## Progress report: searching films that contain nickel for a chosen maximum atomic spin moment

Which of the 10 films that contain nickel reaches a maximum atomic spin moment of 4.0 μB, within 0.1 μB? We answer this by calculating candidates one at a time with PBE in SIESTA. We did not relax the structures with the same method. They had been relaxed with PBEsol before these calculations.

Below are the values of density of states near the Fermi level for all candidates, as obtained in earlier calculations.

```
candidate,crystal structure,film,DOS within 0.2 eV of the Fermi level (states/eV per atom)
Mn2NiAuSb2(11-20),R3m,8.6 Å,0.4
Fe2Co3Ni(110),Pmm2,8.1 Å,1.1
Ni3PdPt(100),–,"7 Å, Pt at the surface",1.7
Ni3Cu(111),Cu3Au type,4.0 Å,1.4
Co2NiCu(100),I4/mmm,6.9 Å,1.3
Fe2NiPt(110),Pmmm,6.3 Å,0.8
FeNi3(100),Pmmn,8.0 Å,1.0
Mn2NiPd(110),–,"8 Å, Mn at the surface",0.5
V2Ni3Pt3Si3Ge(110),–,"7 Å, V at the surface",0.8
Fe2Ni3(001),–,"9 Å, Fe at the surface",1.2
```

For films that contain nickel, previous results suggest that the density of states near the Fermi level and the maximum atomic spin moment tend to move in opposite directions: a higher density of states near the Fermi level mostly means a smaller maximum atomic spin moment. The search makes use of this.

1. The search begins with V2Ni3Pt3Si3Ge(110), with a maximum atomic spin moment of 1.4 μB.
2. Since the value is too low, we picked Mn2NiAuSb2(11-20), which has a lower density of states near the Fermi level of 0.4 states/eV per atom. The result is 4.4 μB.
3. A straight line through the last two results puts the target at a density of states near the Fermi level of about 0.5 states/eV per atom. Of the remaining candidates, Mn2NiPd(110) (0.5 states/eV per atom) comes nearest, and it gives 4.0 μB.

This crystal meets the target within the tolerance, so no further candidates were needed after three runs.